# A target bulk modulus among crystals that contain gallium

Calculations with PET-MAD-S 1.6 in UPET are run on 12 crystals that contain gallium in turn. The aim is a bulk modulus of 193.8 GPa. The tolerance is 3.0 GPa.

Earlier calculations give the formation energy for every candidate. They are listed below.

| candidate | structure | formation energy (eV/atom) |
|---|---|---|
| YSc8GaN10 | P2/m | -1.9639 |
| GaIn6As7 | R3m | -0.3757 |
| Ga2In2Sb2AsP | Cm | -0.2409 |
| AlGaIn4As6 | C222 | -0.4136 |
| GaAuTeSe | P3m1 | -0.2343 |
| Ga5In3Sb8 | P3m1 | -0.2050 |
| AlGaPN | Pmm2 | -0.6177 |
| Ti6Al5Ga | C2/m | -0.4788 |
| Al5GaIn2As8 | I-4m2 | -0.5201 |
| GaIn2Sb3 | I-4m2 | -0.2224 |
| Al6GaAs6N | Cm | -0.5927 |
| TaNbGa6 | C2/m | -0.2813 |

Earlier results for crystals that contain gallium show that those with a higher formation energy mostly have a lower bulk modulus. This guides the choice of candidates.

1. Candidate one is Ga5In3Sb8. It yields 45.3 GPa.
2. This result is too low. The next candidate therefore has a lower formation energy. It is YSc8GaN10, with a formation energy of -1.9639 eV/atom. Its result is 194.0 GPa.

This is the crystal the search was looking for. It was found after two runs.